This search goes through 9 crystals of four elements to find one with a band gap of 0.72 eV, within 0.10 eV. The band gap is calculated with revPBE+D3(BJ) in Quantum ESPRESSO, one candidate at a time. These calculations start from structures that had already been relaxed with PBE. The mean atomic mass of each candidate is already known, as listed in the table below.

```
candidate,structure,mean atomic mass (u)
Al3InAs2N2,P3m1,47
AlGa3Cu4O8,P-3m1,39
CaGa2Si2O8,P-3c1,28
Al3Ga3Sb4As2,Pm,77
Al3GaP2N2,Cmc2_1,30
AlGa2In2N5,C222_1,47
GaBSbAs,R3m,69
KNaZn2F6,Fm-3m,31
AlInBiP,P3m1,95
```

Earlier results for crystals of four elements show that those with a higher mean atomic mass mostly have a smaller band gap. We can use this to guide the choice.

Starting with AlInBiP, the calculation yields 0.00 eV.

This is too low, so a crystal with a lower mean atomic mass is taken next: Al3Ga3Sb4As2, with 77 u. It gives 0.00 eV.

That falls short, so the next candidate is GaBSbAs, with a lower mean atomic mass of 69 u. Its result is 0.75 eV.

This crystal matches the target, which ends the search after three runs.